This entry identifies which of 12 crystals of space group Pmm2 that contain arsenic has a density of 5.40 g/cm³, within 0.04 g/cm³. It calculates the density for one candidate at a time with PET-OMAD-S in UPET. The table below gives the known mean atomic mass for all candidates.

```
candidate    mean atomic mass (u)
Ga5SbAs6                     76.7
Al4SbAs2N                    49.2
Ga4As3P                      66.8
Ga2In2SbAs3                  89.5
In2SbAs                     106.6
AlIn7As8                     89.4
In4SbAs2N                    93.1
In4AsN3                      72.0
Ga3AlAs4                     67.0
In8SbAs6P                    95.1
In6Sb3AsP2                   99.3
Ga4SbAs2N                    70.6
```

The search relies on a trend from earlier results for crystals of space group Pmm2 that contain arsenic: where the mean atomic mass is higher, the density is mostly higher as well.

The search starts with In2SbAs, whose density comes out at 5.66 g/cm³. The value is too high, so In6Sb3AsP2, with a lower mean atomic mass of 99.3 u, comes next and gives 5.45 g/cm³. By a linear estimate, the target corresponds to a mean atomic mass of about 97.6 u. Of the candidates left, In8SbAs6P with 95.1 u comes closest and returns 5.52 g/cm³. The step to In8SbAs6P goes the wrong way despite the rule of thumb. The mean atomic mass guides the search only roughly. Since the value lies above the target, the search picks Ga2In2SbAs3, whose mean atomic mass of 89.5 u is lower. It gives 5.54 g/cm³. Ga2In2SbAs3 moves the result away from the target, which shows that the mean atomic mass alone does not decide the outcome. Since the value lies above the target, the search picks AlIn7As8, whose mean atomic mass of 89.4 u is lower. It gives 5.39 g/cm³. The crystal therefore fits the target, which ends the search.